Our question concerns TiS (NiAs type): which strain along [1-100] under uniaxial stress yields a mean nearest-neighbour distance of 2.4414 Å within 0.0010 Å? We proceed by running PBEsol calculations in the unnamed code. Since calculations could be done at -3.6, -2.4, -1.2 and 0 % only, the question must be answered among these values.

The search opens with a run at -2.4 %, which gives 2.4334 Å. With the value too low, the relevant fact is that stretching a crystal usually moves its atoms apart. Accordingly the next run uses 0 %, giving 2.4483 Å.

The linear estimate from the last two runs is about -1.1 %. The nearest setting we can use is -1.2 %, giving 2.4408 Å. The result is therefore acceptable and no further runs are needed.